Using PBEsol in VASP 6.6.1, we seek the strain along [0001] under uniaxial stress for which the mean nearest-neighbour distance of AlGa3P4 (P3m1) comes to 2.360 Å, allowing a tolerance of 0.001 Å. Because the runs could be performed only at -2, -1, 0, +1 and +2 %, the search for the wanted value is restricted to these settings.

At 0 %, the initial run gives 2.355 Å.

The value so far was too low. Because stretching a crystal usually moves its atoms apart, the next run used +2 %, which gave 2.360 Å. This meets the target of 2.360 Å within the tolerance, and the search stops.